Among 8 crystals of space group R3m, which one reaches a minimum direct gap of 2.14 eV within 0.10 eV? The minimum direct gap is calculated for a single candidate at a time, using PBE in ABINIT 10.8.3.

For each candidate, the formation energy is available from previous calculations and is listed below.

| candidate | formation energy (eV/atom) |
|---|---|
| HfTiPb2O6 | -2.389 |
| BaTiO3 | -3.100 |
| AlGaIn2P4 | -0.349 |
| GaIn3P4 | -0.261 |
| SiGe3 | 0.018 |
| GaInP2 | -0.299 |
| Al2AsP | -0.557 |
| CsNbO3 | -2.320 |

Earlier results for crystals of space group R3m show that those with a higher formation energy mostly have a smaller minimum direct gap, and we use this to guide the choice.

For the first candidate, GaIn3P4, the calculation gives 0.39 eV. Since this falls short, the next candidate should have a lower formation energy. We take CsNbO3, with -2.320 eV/atom, and get 3.73 eV. That is too high, so next comes a crystal with a higher formation energy: Al2AsP, whose formation energy is -0.557 eV/atom. It gives 2.10 eV. So this is the crystal in question, and no further candidates need to be checked.